# A search of crystals of space group Pm-3m that contain sulfur for a prescribed longitudinal speed of sound

This entry searches 9 crystals of space group Pm-3m that contain sulfur for a longitudinal speed of sound of 3.597 km/s, allowing a deviation of 0.100 km/s. Each candidate is calculated separately with PBEsol in VASP 6.6.1.

Listed below is the volume per atom of each candidate, as found in earlier calculations.

```
candidate  volume per atom (Å³)
Ba4S3O                    29.50
BaCa3S4                   25.24
Y4Se3S                    22.38
Sc3MnS4                   16.87
ZnSn3S4                   21.83
Na8SO3                    16.26
LaY3S4                    21.46
Li8SO3                     9.74
Ba4Te3S                   39.60
```

For crystals of space group Pm-3m that contain sulfur, previous results indicate that the longitudinal speed of sound is mostly lower where the volume per atom is larger. The choice of the next candidate is based on this trend.

The search begins with LaY3S4. Its longitudinal speed of sound is calculated to be 5.551 km/s.

Being too high, this result points to a crystal with a larger volume per atom. The choice falls on Ba4S3O (29.50 Å³), which yields 4.329 km/s.

The value lies above the target. The search therefore turns to Ba4Te3S, whose volume per atom of 39.60 Å³ is larger, and obtains 3.452 km/s.

The search is concluded with a negative result. According to the results so far and the rule applied, the volume per atom of the sought crystal ought to lie in the interval from 29.50 Å³ to 39.60 Å³. Every untried candidate lies outside it. The closest value recorded is 3.452 km/s, for Ba4Te3S.